## Tuning the minimum direct gap of BaS (rock salt) by pressure

The aim was to find the pressure at which the minimum direct gap of BaS (rock salt) reached 4.051 eV, within 0.004 eV. This was done with PBEsol0 calculations in PySCF. The structures used here had previously been relaxed with r2SCAN. Runs could be performed only at 0, 0.5, 1 and 1.5 GPa.

A first run was made at 0 GPa and gave 4.080 eV. At the outermost setting the value was too high. This left the settings on one side only, and of these 0.5 GPa was taken next. It gave 4.052 eV. The result lay within the tolerance of the target, so the search for 4.051 eV was complete after two runs.